### Search for the pressure that gives YAlInN3 (I4mm) a target density

At which pressure does the density of YAlInN3 (I4mm) come to 6.60 g/cm³, within 0.02 g/cm³? Calculations with PBEsol, run in VASP, are used to answer this. Calculations are possible at 0, 2.5, 5, 7.5 and 10 GPa and at no other setting.

First, 0 GPa is tried, giving 6.27 g/cm³. So far the result is too low. It is known that pressure raises the density. The next setting was therefore 5 GPa, which gave 6.44 g/cm³. A straight line through the last two runs reaches the target at about 9.7 GPa. The nearest available setting, 10 GPa, gives 6.59 g/cm³. This is close enough to the target. The search was completed in three runs.